**The biaxial strain in the (100) plane at which BeCl2 (Ibam) attains a given mean nearest-neighbour distance**

The question is at which biaxial strain in the (100) plane the mean nearest-neighbour distance of BeCl2 (Ibam) reaches 2.043 Å, within 0.001 Å. Calculations with rVV10 in the unnamed plane-wave code answer it. Calculations are available only at -2, -1, 0, +1 and +2 %.

A first calculation at 0 % gives 2.039 Å. It is known that stretching a crystal usually moves its atoms apart. As the current value is too low, the next run uses +1 % and gives 2.043 Å. With this value inside the tolerance, no further runs are needed.